This study addressed the biaxial strain in the (001) plane required for a volume per atom of 30.912 Å³ in Bi4Te3Se3 (Pm), within 0.020 Å³. The volume per atom was calculated with PBE+D3(BJ) using the unnamed plane-wave code. Only the settings 0, +0.5, +1 and +1.5 % were available for the calculations.

We started at +1 % and obtained 30.793 Å³. The result was too low, so the next setting was taken on the side indicated by the relation that stretching a crystal usually gives it more volume. +1.5 % was then calculated, giving 30.924 Å³. This met the target of 30.912 Å³ within the tolerance, completing the search after two runs.